Progress on adjusting thickness of a film with (100) faces to bring the electron affinity of AlInP2 (P-4m2) to a target value

Using r2SCAN in VASP 6.6.1, we search for the thickness of a film with (100) faces that brings the electron affinity of AlInP2 (P-4m2) to 4.77 eV, accepting any result within 0.03 eV. We can run the calculation at 6, 10, 14 and 18 Å, but not at settings between these values.

The first run, at 18 Å, gives 4.16 eV. The first run already used the setting at the end of the range, and its value came out too low. Only settings on one side remain, so the next run used 10 Å, which gave 4.30 eV. Since the last step did not go far enough, the next setting is 6 Å, further in the same direction, with a result of 4.79 eV. That meets the target of 4.77 eV within the tolerance, which ends the search after three runs.

All runs mentioned above appear in the table below, in the same order in which they were made.

```
thickness (Å)  electron affinity (eV)
18                               4.16
10                               4.30
6                                4.79
```